The aim here is to find the strain along [100] under uniaxial stress at which HfTiRu2O8 (P2/m) has a volume per atom of 11.29 Å³, within 0.01 Å³, using PBE calculations in SIESTA 5.4.2. Only the settings -1.2, 0, +1.2 and +2.4 % are available for runs in this workflow.

A first calculation at 0 % returns 11.33 Å³. Because stretching a crystal usually gives it more volume and the current value is too high, the workflow selects -1.2 % as the next setting. It returns 11.29 Å³. With this value inside the tolerance, the workflow finishes.